For LiAlO2 (R-3m), we look for the strain along [1-100] under uniaxial stress at which the volume per atom comes to 8.230 Å³, allowing 0.007 Å³ either way. We use vdW-DF-C09 in SIESTA 5.4.2 for each calculation. One practical point before we go on: calculations can be done only at 0, +0.8, +1.6 and +2.4 %.

We start at +2.4 % and get 8.373 Å³. The value so far is too high. Since stretching a crystal usually gives it more volume, the next run uses +0.8 %, and it gives 8.275 Å³. The linear estimate from the last two runs is about +0.07 %. The closest setting we can use is 0 %, which gives 8.227 Å³. This falls within the tolerance, so the search is finished.